# Finding the biaxial strain in the (001) plane that gives Sc2AlGaInN5 (Cm) its target minimum direct gap

We want the biaxial strain in the (001) plane at which the minimum direct gap of Sc2AlGaInN5 (Cm) comes to 1.83 eV, give or take 0.01 eV. Calculations with PBE in VASP should tell us. Keep in mind that the calculations can only be done at -1.5, 0, +1.5 and +3 %.

Our first run is at 0 %. It comes out at 1.99 eV.
That is too high, and one run does not show which way to move, so the second run goes at +3 %. It gives 1.83 eV.
Good enough: it is inside the tolerance band around 1.83 eV, so no further runs are needed.